For RuMoN2 (R-3m), the question is which pressure yields a change in volume per atom of -2.106 % within 0.080 %. Calculations with PBEsol, carried out in VASP, provide the answer. No settings other than 2, 4, 6 and 8 GPa were considered in the runs.

At 4 GPa, the initial run returns -1.095 %.

Being above the target, this result calls for a second run to fix the direction. At 8 GPa, the value is -2.126 %.

The value falls within the tolerance, and the search stops here, having used two runs.

Between the calculated points, exactly -2.106 % corresponds to roughly 7.92 GPa.